The aim here is to find the thickness of a film with (110) faces at which Cs2RbI3 (I4/mmm) has an electron affinity of 1.543 eV, to within 0.006 eV, using PBEsol in VASP. The calculations are limited to a fixed set of settings, namely 3.8, 7.5, 11.3 and 15.1 Å.

Our first run is at 11.3 Å and gives 1.593 eV. This is too high, and a single run does not show which way to go, so a second run follows at 15.1 Å. It gives 1.622 eV.

We went the wrong way, so the next run goes to 7.5 Å instead. It gives 1.544 eV. That is within the tolerance, so the search stops here.